It is to be found which of 14 crystals of space group Fmm2 that contain phosphorus reaches a volume per atom of 22.164 Å³ to within 0.500 Å³. For this, PET-OMat-S calculations in UPET are run on one candidate at a time. Each candidate is listed below with its mean atomic mass, which was known beforehand.

<table>
<tr><th>candidate</th><th>mean atomic mass (u)</th></tr>
<tr><td>Ga4In4Sb5AsP2</td><td>92.74</td></tr>
<tr><td>In2B2SbP3</td><td>58.24</td></tr>
<tr><td>AlB3As2P2</td><td>33.90</td></tr>
<tr><td>Ga2In2As3P</td><td>78.10</td></tr>
<tr><td>Al6Ag2As3PTe4</td><td>71.49</td></tr>
<tr><td>AlGaAsP</td><td>50.65</td></tr>
<tr><td>Sc2B2SbP3</td><td>40.78</td></tr>
<tr><td>AlGa3As2P2</td><td>55.99</td></tr>
<tr><td>Ga2B2Sb3P</td><td>69.67</td></tr>
<tr><td>Al2Ga2AsP3</td><td>45.16</td></tr>
<tr><td>Cu2SiP2Cl2</td><td>41.15</td></tr>
<tr><td>Al2B2SbP3</td><td>36.28</td></tr>
<tr><td>Al2Ga2SbAs2P</td><td>62.00</td></tr>
<tr><td>Al2B2PN3</td><td>18.57</td></tr>
</table>

Earlier results for crystals of space group Fmm2 that contain phosphorus show that those with a higher mean atomic mass mostly have a larger volume per atom. This trend is used to guide the choice of candidates.

1. A first calculation was made for Al2Ga2AsP3, giving 21.519 Å³.
2. To bring the result up, a candidate with a higher mean atomic mass is needed. The next calculation is for AlGaAsP, with a mean atomic mass of 50.65 u, and gives 22.207 Å³.

This is the crystal that was looked for, and no further candidates are examined. In total, two runs were required.